Goal: among 13 films with (101) faces, find one whose work function is 4.25 eV, allowing 0.08 eV either way. We run PBE in SIESTA for one candidate at a time. We start from the mean nearest-neighbour distance of the candidates, which earlier calculations have already provided.

```
candidate,crystal structure,film,mean nearest-neighbour distance (Å)
SrFe2BiAs(101),–,"8 Å, Bi at the surface",2.60
SrNi2Ge2(101),I4/mmm,11.5 Å,2.49
TlNi2SeS(101),–,"7 Å, Se at the surface",2.40
La2BiO2(101),I4/mmm,7.7 Å,2.53
BaNi2As2(101),I4/mmm,11.6 Å,2.53
TlNi2S2(101),–,"7 Å, S at the surface",2.38
CuO(101),P4_2/mmc,12.6 Å,1.92
Mn2Fe3Ni5(101),–,"10 Å, Mn at the surface",2.46
Fe3Ni5Pt2(101),–,"10 Å, Pt at the surface",2.47
Zn2Hg3(101),–,"12 Å, Zn at the surface",2.93
FeNi(101),–,"8 Å, Fe at the surface",2.47
SrNi2As2(101),I4/mmm,7.7 Å,2.49
TiCu(101),P4/nmm,16.6 Å,2.59
```

To choose among the candidates, we lean on earlier results for films with (101) faces. In those, a larger mean nearest-neighbour distance mostly came with a smaller work function.

The first candidate is FeNi(101), and its work function comes out as 4.61 eV.

That is too high. The next candidate, La2BiO2(101), has a larger mean nearest-neighbour distance (2.53 Å) and gives 1.73 eV.

To bring the value up, we choose a crystal with a smaller mean nearest-neighbour distance, namely SrNi2Ge2(101) (2.49 Å). The result is 4.17 eV.

This crystal meets the target of 4.25 eV within the tolerance, and the search ends.